**Biaxial strain in the (001) plane as a control on the volume per atom of GaInAs2 (P-4m2)**

Calculations with PBEsol in VASP 6.6.1 are used to determine the biaxial strain in the (001) plane at which GaInAs2 (P-4m2) has a volume per atom of 25.779 Å³, to within 0.030 Å³. No settings other than -0.8, 0, +0.8 and +1.6 % were considered in the runs.

A first calculation at 0 % gives a value of 25.390 Å³. The current value is too low, and the physics offers a clear guide here: stretching a crystal usually gives it more volume. Following this, the search turns to +0.8 %, where the value is 25.590 Å³.

Fitting a straight line to the last two results gives an estimate of about +1.56 %. The nearest available choice is +1.6 %, where the calculation returns 25.782 Å³. With 25.782 Å³ at +1.6 %, the target is met, and the search is complete after three runs.